## YScAlN3 (Imm2): finding the strain along [001] under uniaxial stress that gives the wanted band gap

At what strain along [001] under uniaxial stress does the band gap of YScAlN3 (Imm2) reach 0.47 eV, within 0.01 eV? We answer this with PBE calculations in CP2K 2026.2. We did not relax the structures with the same method. That step was done with PBEsol. Only a fixed set of settings can be run: -1.2, 0, +1.2 and +2.4 %.

At 0 %, the first run gives 0.52 eV.

We are above the target, but one run gives no direction. The second run, at +2.4 %, gives 0.41 eV.

A straight line through the last two runs reaches the target at about +1.1 %. The nearest available setting is +1.2 %. It gives 0.47 eV.

This is close enough to the target of 0.47 eV, and we stop after three runs.